### Adjusting the biaxial strain in the (0001) plane to obtain a chosen band gap for Zn2NCl (R3m)

At which biaxial strain in the (0001) plane does the band gap of Zn2NCl (R3m) come to 0.320 eV, within 0.007 eV? This question is answered here with r2SCAN+rVV10 calculations in VASP 6.6.1. Before these calculations, the structures of the crystals had been relaxed with a different method, PBE+D3(BJ). Only the settings -2, -1, 0, +1 and +2 % were available for the runs.

At 0 %, the first calculation gives 0.285 eV. The result is below the target, but with only one run it is not clear in which direction to change the setting, so I ran a second calculation at +1 %, giving 0.315 eV. As this falls within the allowed deviation from 0.320 eV, the search stopped here, having taken two runs in total.